Which pressure gives CoNiTe2 (P-3m1) a density of states near the Fermi level of 0.728 states/eV per atom within 0.007 states/eV per atom? Runs with PBE in VASP 6.6.1 answer this. Calculations can be run at 0, 5, 10 and 20 GPa and at no other settings.

Starting at 0 GPa, the result is 0.786 states/eV per atom.
With the value from the extreme setting too high, the search moves inward to 10 GPa, which gives 0.695 states/eV per atom.
By a straight line through the last two runs, the target lies at about 6.4 GPa. Run at 5 GPa, the nearest available: 0.733 states/eV per atom.
The search is complete after three runs, as this result lies within tolerance.